The aim of this numerical experiment is to find, among 9 crystals of space group P2/m that contain molybdenum, one whose volume per atom is 16.5 Å³ within 0.2 Å³. The volume per atom is calculated with PBE in VASP 6.6.1, one candidate at a time. The table below gives the known mean atomic mass of all candidates.

```
candidate,mean atomic mass (u)
Hf2TiMoO8,52.4
HfMo3N4,65.3
HfWMo2N4,76.3
TaWMo2,139.2
CoPtRuMoSi8,56.3
TiMo3N4,49.0
Ti2TaNbMo4,94.2
ZrMo3N4,54.4
TiTaMo4,102.1
```

The choice of candidate follows a trend seen in earlier results for crystals of space group P2/m that contain molybdenum: where the mean atomic mass is higher, the volume per atom is mostly larger as well.

We begin with ZrMo3N4, and the calculation gives 10.6 Å³.

To raise the value toward the target, a crystal with a higher mean atomic mass is chosen next: TiTaMo4, at 102.1 u, which gives 16.2 Å³.

Since the result lies below the target, we turn to a crystal with a higher mean atomic mass, namely TaWMo2 at 139.2 u. It gives 16.4 Å³.

This lies within the tolerance around the target of 16.5 Å³, so this crystal is the one sought, found after three runs.